Setting the volume per atom of CuAgAs2S2 (Pmn2_1) by variation of biaxial strain in the (010) plane

The aim is to find the biaxial strain in the (010) plane that brings the volume per atom of CuAgAs2S2 (Pmn2_1) to 21.490 Å³, within a tolerance of 0.040 Å³. The calculations are carried out with PBE in GPAW 26.7.0. The accessible settings are limited to -3, -2, -1 and 0 %, and the answer is therefore confined to these values.

Starting at -3 %, the calculation yielded 21.234 Å³. Given that stretching a crystal usually gives it more volume, a value that is too low indicates on which side the next setting should lie. Accordingly, -2 % was chosen and gave 21.486 Å³. The target is thus met within the tolerance, and the search concludes.